### Uniaxial stress of Al2BP3 (I-4m2) as a function of strain along [100] under uniaxial stress

Goal: the strain along [100] under uniaxial stress where Al2BP3 (I-4m2)'s uniaxial stress comes to 1.49 GPa, within 0.20 GPa. Calculations are done with PBEsol in Quantum ESPRESSO 7.5. The available settings are -1, -0.5, +0.5 and +1 %, and no others.

First run: +0.5 %. Result: 0.80 GPa.

The value so far is too low. We know that more stretching needs more tensile stress. So the next setting is +1 %. It gives 1.57 GPa.

This meets the target 1.49 GPa. No further runs are needed.